The question here is at which biaxial strain in the (001) plane the in-plane stress of CoAs (Pnma) reaches 2.63 GPa, to within 0.50 GPa. We answer it with SevenNet-l3i5 calculations in SevenNet 0.13.0. The runs are restricted to -3, -1.5, +1.5 and +3 %. No other settings can be used.

The search begins with a run at −1.5 %, giving −2.71 GPa. The value so far is too low. Since more stretching needs more tensile stress, the next run moves to +3 %, which gives 5.25 GPa. A straight line through the last two runs reaches the target at about +1.5 %. The nearest available setting is +1.5 %, which gives 2.67 GPa. That is close enough to the target of 2.63 GPa, and the search stops after three runs.